Effect of share of Si replaced by Sb on the lattice parameter b of TiPdPt2Si4 (Pm)

The question is at which share of Si replaced by Sb the lattice parameter b of TiPdPt2Si4 (Pm) reaches 3.558 Å, within 0.007 Å. We answer it with SevenNet-l3i5 calculations in SevenNet 0.13.0. Only the settings 0, 6.25, 12.5 and 25 % can be used here, so any value in between has to be judged from these runs.

A first calculation at 6.25 % returns 3.572 Å. Too high. One run is not enough to know which way to go, so the next run is at 12.5 %. It gives 3.604 Å. The value moved away from the target, so we reverse and try 0 %. The result is 3.555 Å. This is acceptably close to the target of 3.558 Å, so the search is complete.